**Mg5ZnO6 (Cmmm): pressure required for a given lattice parameter b**

Task: find the pressure at which the lattice parameter b of Mg5ZnO6 (Cmmm) reaches 12.6600 Å, within 0.0090 Å. Calculations use PBEsol in VASP 6.6.1. Calculations are restricted to the settings 0, 2.5, 5 and 7.5 GPa.

A first run at 5 GPa gives a value of 12.5464 Å. Status: the value is too low. It is known that pressure usually shortens the lattice parameters. Setting 0 GPa lies on the side this indicates, and its result is 12.6658 Å. This is within tolerance of the target, and the search ends. Interpolation gives approximately 0.24 GPa for an exact value of 12.6600 Å.